**Exercise: screening crystals of four elements for a chosen maximum zone-centre phonon frequency without LO shift**

In this exercise I search 10 crystals of four elements for a maximum zone-centre phonon frequency without LO shift of 993.98 cm⁻¹, within 30.00 cm⁻¹, calculating one candidate at a time with PBEsol in VASP.

Earlier calculations give the mean nearest-neighbour distance for each candidate, as listed here.

```json
[
  {"candidate": "Li2AuAsO4", "structure": "P-42m", "mean nearest-neighbour distance (Å)": 1.871},
  {"candidate": "BaTi2PbO6", "structure": "I4mm", "mean nearest-neighbour distance (Å)": 2.042},
  {"candidate": "AlIn2Sb2P", "structure": "I-4m2", "mean nearest-neighbour distance (Å)": 2.628},
  {"candidate": "Cs3Rb2I3Br2", "structure": "I4/mmm", "mean nearest-neighbour distance (Å)": 3.591},
  {"candidate": "Al3NiIrRu", "structure": "P3m1", "mean nearest-neighbour distance (Å)": 2.522},
  {"candidate": "CsMo2BO8", "structure": "P-3m1", "mean nearest-neighbour distance (Å)": 1.823},
  {"candidate": "Cs3TaNb2O9", "structure": "P4mm", "mean nearest-neighbour distance (Å)": 2.107},
  {"candidate": "ZrHgCO", "structure": "P3m1", "mean nearest-neighbour distance (Å)": 2.036},
  {"candidate": "Ba2AuClO2", "structure": "R-3m", "mean nearest-neighbour distance (Å)": 2.391},
  {"candidate": "CsIn2Ag2As3", "structure": "P-4m2", "mean nearest-neighbour distance (Å)": 2.787}
]
```

For crystals of four elements, a larger mean nearest-neighbour distance has mostly gone with a lower maximum zone-centre phonon frequency without LO shift in earlier results, and this guides my choice.

Starting with Cs3TaNb2O9, I find 905.33 cm⁻¹. The result is below the target. I therefore choose Li2AuAsO4, with a smaller mean nearest-neighbour distance of 1.871 Å, and get 743.66 cm⁻¹. The result for Li2AuAsO4 moved away from the target, against the rule of thumb, so mean nearest-neighbour distance is not all that counts. I continue the search. I need a higher value, so I go to a crystal with a smaller mean nearest-neighbour distance. For CsMo2BO8, with 1.823 Å, I get 1012.79 cm⁻¹. It matches the target of 993.98 cm⁻¹ within the tolerance, so this is the crystal I was looking for.